TaAl3 (I4/mmm): biaxial strain in the (001) plane required for a target volume per atom

The task is to find the biaxial strain in the (001) plane that brings the volume per atom of TaAl3 (I4/mmm) to 16.151 Å³, within 0.040 Å³, with r2SCAN calculations in the unnamed plane-wave code. No settings other than -1, 0, +1 and +2 % were accessible to the calculations.

The first run, at 0 %, gives 15.640 Å³. Since stretching a crystal usually gives it more volume and the present value is too low, +1 % is the natural next setting. It yields 15.891 Å³. A straight line through the last two runs reaches the target at about +2.0 %. The nearest available setting, +2 %, gives 16.141 Å³. This is close enough to the target, and three runs suffice.